### Tuning the density of HfNiGe (half-Heusler) by biaxial strain in the (001) plane

Which biaxial strain in the (001) plane gives HfNiGe (half-Heusler) a density of 10.382 g/cm³, within 0.030 g/cm³? Runs with PBEsol in VASP settle it. The search is limited to -2, -1, 0, +1 and +2 %, as runs at other settings are not possible.

Starting at 0 % gives 10.639 g/cm³. +1 % comes next, because stretching a crystal usually lowers its density and the value so far is too high. It gives 10.504 g/cm³. The last two results, joined by a straight line, hit the target at about +1.9 %. A run at +2 %, the nearest setting, gives 10.369 g/cm³. That result is close enough to 10.382 g/cm³. The search stops after three runs.

All runs described above are collected here in the order of execution.

| strain (%) | density (g/cm³) |
|---|---|
| 0 | 10.639 |
| 1 | 10.504 |
| 2 | 10.369 |